Searching crystals that contain gallium for a chosen minimum direct gap

Among 8 crystals that contain gallium, we look for a minimum direct gap of 0.9 eV, within 0.1 eV. Calculations with LAK in VASP 6.6.1 handle one candidate at a time. The geometries used here were relaxed in advance with PBEsol.

Before any calculation, the mean atomic mass of every candidate is at hand:

| candidate | mean atomic mass (u) |
|---|---|
| GaIn2N3 (P3m1) | 56.9 |
| AlGa2In2N5 (R-3m) | 46.6 |
| Ga2O3 (R3m) | 37.5 |
| GaAlSb2 (R3m) | 85.1 |
| GaInSb2 (P-4m2) | 107.0 |
| GaB2PN2 (P3m1) | 25.1 |
| GaInN2 (R-3m) | 53.1 |
| AlGa3O6 (Pm) | 33.2 |

For crystals that contain gallium, the mean atomic mass and the minimum direct gap tend to move in opposite directions. Earlier results show that a higher mean atomic mass mostly means a smaller minimum direct gap. The search follows that hint.

The first calculation is for AlGa3O6. It yields 3.3 eV.

That is too high, so the next candidate should have a higher mean atomic mass. The choice is GaAlSb2, whose mean atomic mass is 85.1 u. It gives 0.9 eV.

This crystal is the one the search was looking for.